**Search over biaxial strain in the (001) plane for the band gap of Al6As5P (Pm)**

The question was at which biaxial strain in the (001) plane the band gap of Al6As5P (Pm) reached 1.15 eV, within 0.03 eV. It was answered with PBE calculations in CP2K 2026.2. The geometries used here came from an earlier relaxation with r2SCAN. Runs were available for -4.5, -3, -1.5 and 0 %, and only for these.

At 0 %, the starting point, the result was 1.44 eV. The value from the first run was too high. That run had used an extreme setting, so all remaining settings lay on one side of it, and -1.5 % came next, giving 1.31 eV. The straight line through the last two points crossed the target at about -3.3 %. At -3 %, the nearest setting, the result was 1.13 eV. This was within the tolerance, and the search ended after three runs.